Exercise: tuning the lattice parameter a of Ga2SbP (P-4m2) through the share of Sb replaced by As

We want the share of Sb replaced by As at which Ga2SbP (P-4m2) has a lattice parameter a of 5.75 Å. A deviation of up to 0.02 Å is acceptable. The calculations use PBE in VASP. Only the settings 0, 33.3, 66.7 and 100 % are available for the calculations.

At 0 %, the calculation gives 5.85 Å. The first setting lies at the end of the range. Its value is too high. So the search continues on the one side that is left, with 33.3 %. This gives 5.78 Å. We are closer, but still short of the target. We push on to 66.7 % and get 5.70 Å. Look at the neighbouring settings 33.3 % and 66.7 %. Their results bracket 5.75 Å. Both miss the tolerance. The best available choice is 33.3 %, at 5.78 Å. Interpolating linearly gives an estimate of about 46 %.